Here is how I searched the 15 crystals with the rock-salt structure for one with a Fermi velocity of 3.619 ×10⁵ m/s, to within 0.200 ×10⁵ m/s. Each Fermi velocity was calculated separately with SCAN in GPAW. The crystal structures themselves had been relaxed beforehand with PBEsol. The mean atomic mass, which did not need calculating, is given for each candidate in the table below.

| candidate | mean atomic mass (u) |
|---|---|
| InAs | 95 |
| HfN | 96 |
| TiN | 31 |
| CuS | 48 |
| ScSe | 62 |
| CoSi | 44 |
| SnAs | 97 |
| ScS | 39 |
| AlAs | 51 |
| FeO | 36 |
| TaC | 96 |
| LaSe | 109 |
| ZrN | 53 |
| NbN | 53 |
| NbC | 52 |

In earlier results for crystals with the rock-salt structure, the ones with a higher mean atomic mass mostly have a higher Fermi velocity too, so I picked candidates with that in mind.

I started with NbN, whose Fermi velocity came out at 8.901 ×10⁵ m/s.

Since the result was above the target, I moved to FeO, with a lower mean atomic mass of 36 u, and got 3.508 ×10⁵ m/s.

This is therefore the crystal the search was meant to find, reached after two runs.